The goal was to find, among 9 sheets that contain oxygen, a crystal with an ionisation energy of 4.45 eV, give or take 0.08 eV. Candidates were calculated one by one with optB86b-vdW in VASP. The calculations started from structures that had already been relaxed with PBE+D3(BJ).

Below are the candidates together with their band gap, as found in earlier calculations.

```json
[
  {"candidate": "AgNO2", "form": "single layer", "band gap (eV)": 1.325},
  {"candidate": "CaH2O2", "form": "4 layers", "band gap (eV)": 3.392},
  {"candidate": "ZnWO4", "form": "2 layers", "band gap (eV)": 3.385},
  {"candidate": "SnO", "form": "3 layers", "band gap (eV)": 0.529},
  {"candidate": "MgH2O2", "form": "2 layers", "band gap (eV)": 3.011},
  {"candidate": "Bi2S2O", "form": "2 layers", "band gap (eV)": 0.647},
  {"candidate": "SnPbO2", "form": "4 layers", "band gap (eV)": 0.847},
  {"candidate": "Tl2O", "form": "4 layers", "band gap (eV)": 0.823},
  {"candidate": "LaIO", "form": "single layer", "band gap (eV)": 3.399}
]
```

Previous calculations on sheets that contain oxygen had shown a tendency for the ionisation energy to be higher when the band gap was larger. That tendency guided which candidate came next.

1. The calculation for AgNO2, the first candidate, gave 6.56 eV.
2. That was too high, so the next candidate had a smaller band gap: SnO, with 0.529 eV. It gave 4.47 eV.

This was the crystal in question, since its value lay within the tolerance of the target.